Calculations with LDA in SIESTA 5.4.2 serve to find the biaxial strain in the (0001) plane that brings the mean nearest-neighbour distance of TiWSe3S (P3m1) to 2.4985 Å, to within 0.0010 Å. Calculations are available only at 0, +1, +2 and +3 %, so the answer must be chosen from these settings.

A first calculation at 0 % yields 2.4914 Å.

The value so far is too low. Since stretching a crystal usually moves its atoms apart, the next run uses +2 %, which gives 2.5072 Å.

The last two points, joined by a straight line, meet the target at roughly +0.9 %. The closest available setting is +1 %, with a result of 2.4990 Å.

This agrees with the target of 2.4985 Å within the tolerance, so the search ends after three runs.